Finding the biaxial strain in the (001) plane that gives GdScO3 (Pnma) a chosen density

The aim here is to find the biaxial strain in the (001) plane at which the density of GdScO3 (Pnma) comes to 6.514 g/cm³, within 0.008 g/cm³. Each step is a PBE calculation run in VASP. Since calculations could be done at -1.5, -1, -0.5 and 0 % only, the question must be answered among these values.

The first run, at 0 %, gives 6.492 g/cm³. The value so far is too low. Since stretching a crystal usually lowers its density, the next setting to try is -0.5 %, which gives 6.531 g/cm³. Here the search finds no suitable setting. 6.514 g/cm³ falls between the results of -0.5 % and 0 %, two neighbouring settings, and both lie outside the tolerance. The closest result is that of -0.5 %, namely 6.531 g/cm³, and a linear interpolation suggests -0.28 %.